This search runs through 10 crystals that contain indium one at a time, calculating the minimum direct gap with PBE in GPAW, until one gives 0.4 eV within 0.1 eV. Before these calculations, all structures had been relaxed with r2SCAN.

For each candidate, the mean atomic mass is known in advance. The table lists it.

| candidate | structure | mean atomic mass (u) |
|---|---|---|
| AlIn3N4 | Cm | 53.4 |
| Zn2Ga3InO8 | R-3m | 41.6 |
| Sr2In2O5 | Ima2 | 53.9 |
| GaIn3S4 | I-42m | 67.8 |
| In7As2P5 | C2 | 79.2 |
| Y2Sc2InN5 | Immm | 45.3 |
| AlInSbP | R3m | 73.6 |
| InTlTe2 | I4/mcm | 143.6 |
| InCdS2Cl | P2/m | 65.4 |
| NbInPb2O6 | P4/mmm | 71.8 |

Earlier results for crystals that contain indium show that those with a higher mean atomic mass mostly have a smaller minimum direct gap. This guides the choice of candidates.

1. The first candidate is Y2Sc2InN5. Its minimum direct gap comes out as 0.8 eV.
2. Since the value is above the target, the search moves to a higher mean atomic mass. InCdS2Cl, at 65.4 u, yields 0.8 eV.
3. The value is too high. The candidate In7As2P5 has a higher mean atomic mass, 79.2 u, and its result is 0.3 eV.

The target is met by In7As2P5, at 0.3 eV, after three runs.